Here we look for a biaxial strain in the (100) plane that brings the mean nearest-neighbour distance of MgGeP2 (I-42d) to 2.3908 Å. The tolerance is 0.0010 Å. The runs use PBEsol in the unnamed plane-wave code. Pick from -2, -1, 0, +1 and +2 %. Those are the only settings we can run.

First run: at 0 %, we get 2.3811 Å. With the value too low, we look to what we know: stretching a crystal usually moves its atoms apart. This points to +2 %, which gives 2.3931 Å. The target is somewhere between the runs at 0 % and +2 %. We pick +1 % from that range. The result is 2.3871 Å. So no setting hits the target. The target, 2.3908 Å, falls between the results for +1 % and +2 %, two neighbouring settings, but both miss by more than the tolerance. The best we have is +2 %, which gives 2.3931 Å. A straight line between the two results would reach the target near +1.6 %.